# Selecting among crystals of space group P4/mmm by their mean nearest-neighbour distances

Which of 14 crystals of space group P4/mmm reaches a mean nearest-neighbour distance of 2.04 Å within 0.03 Å? I address this with PBEsol calculations in VASP, one candidate after another.

Below, the candidates are listed with their mean atomic mass, which is already known.

| candidate | mean atomic mass (u) |
|---|---|
| CrReO6 | 41.8 |
| Al7GaN8 | 23.2 |
| BaMgSn2O6 | 49.5 |
| Ge2SnO3 | 52.0 |
| HfTiSn2O6 | 56.0 |
| Mg3ZnSe3S | 50.9 |
| LiCuH2 | 18.1 |
| CoSi2 | 38.4 |
| SrCaNb2O6 | 41.0 |
| Li4SO | 12.6 |
| RbLaHf2S6 | 77.4 |
| Mn3NiP | 50.9 |
| InPt5P | 160.2 |
| LuTiAl2O6 | 37.3 |

In earlier results for crystals of space group P4/mmm, candidates with a higher mean atomic mass mostly showed a larger mean nearest-neighbour distance. I choose the next candidate accordingly.

A first calculation for Mn3NiP yields 2.24 Å. Since the value is too high, the next candidate should have a lower mean atomic mass. I take Al7GaN8 (23.2 u), which yields 2.02 Å. The value agrees with 2.04 Å within the tolerance, so this crystal is the answer to the search.